The question is at which biaxial strain in the (110) plane the magnetocrystalline anisotropy energy of FeCo (CsCl type) reaches 0.003 meV/atom, within 0.004 meV/atom. We answer it with LDA calculations in the unnamed plane-wave code. Only the settings 0, +1.5, +3 and +4.5 % can be used here, so any value in between has to be judged from these runs.

A first calculation at +4.5 % returns -0.074 meV/atom. We began at the edge of the range of settings, and the value fell short. The search can only continue on the remaining side, and the next candidate is +3 %, giving -0.051 meV/atom. The last two runs suggest, by a straight line, a setting of about -0.5 %. At 0 %, the closest available, the result is 0.000 meV/atom. This is acceptably close to the target of 0.003 meV/atom, so the search is complete.